I want to know at what strain along [1-100] under uniaxial stress the volume per atom of CdS (wurtzite) comes to 24.76 Å³, within 0.01 Å³, and I determine this from Stillinger-Weber calculations run in LAMMPS 22 Jul 2025. Only the following settings can be run: -0.5, 0, +0.5 and +1 %.

At 0 % the result is 24.83 Å³.

It is known that stretching a crystal usually gives it more volume. The value I have is too high, so I stepped to -0.5 % on the appropriate side and obtained 24.76 Å³.

This value is acceptable, and I stopped the search.